The question addressed here is which biaxial strain in the (010) plane gives Zn3HgSe4 (Pm) a density of 6.24 g/cm³, with a tolerance of 0.01 g/cm³. The answer is obtained from Stillinger-Weber calculations in LAMMPS 22 Jul 2025. Calculations are available only at the following settings: -1.5, -1, -0.5 and 0 %.

The first run, at -1.5 %, gives 6.27 g/cm³. With the value too high, the relation that stretching a crystal usually lowers its density determines the side on which to continue. The run at -1 % returns 6.24 g/cm³. The result matches the target within the tolerance, and the workflow stops after two runs.